# Pressure and the mean nearest-neighbour distance of YScAl2O6 (P2_1/c)

The aim was to find the pressure at which the mean nearest-neighbour distance of YScAl2O6 (P2_1/c) reached 1.8297 Å, within 0.0007 Å. Each run was a PET-OMAD-S+D3(BJ) calculation in UPET 0.3.1. Only 0, 2.5, 5 and 7.5 GPa were available as settings for the runs.

The first calculation was done at 0 GPa and gave 1.8392 Å.

The last value was too high. The next setting, 5 GPa, was taken from the side indicated by the fact that pressure usually brings the atoms closer together, and the run gave 1.8298 Å. Since this lay within the tolerance, the search was complete.